## Searching crystals of space group R-3m that contain tantalum for a target density

Using PBEsol in GPAW, we calculate the density of 11 crystals of space group R-3m that contain tantalum one at a time until one lies within 0.200 g/cm³ of 14.048 g/cm³.

The mean atomic mass needs no new calculation. Its values for all candidates are:

```
candidate  mean atomic mass (u)
TaNbSi2                      83
ScTaC2                       62
Ta2GeC                      112
TaW                         182
TiTa3                       148
Ta7Co6                      125
TaMo3                       117
ZrTa                        136
Ta8NiC4S8                    86
Ta2VC2                       87
YTaC2                        73
```

Earlier results for crystals of space group R-3m that contain tantalum suggest a rule. Those with a higher mean atomic mass mostly show a higher density, and this steers the choice.

We start with TaW and obtain a density of 17.748 g/cm³. Since the value is above the target, the next choice is ZrTa, whose mean atomic mass is lower at 136 u. The result is 11.363 g/cm³. The last two results, joined by a straight line, point to a mean atomic mass near 155 u. Running TiTa3, whose mean atomic mass of 148 u is the nearest among those left, gives 14.101 g/cm³. With this result the target of 14.048 g/cm³ is met, and the search among the crystals is complete.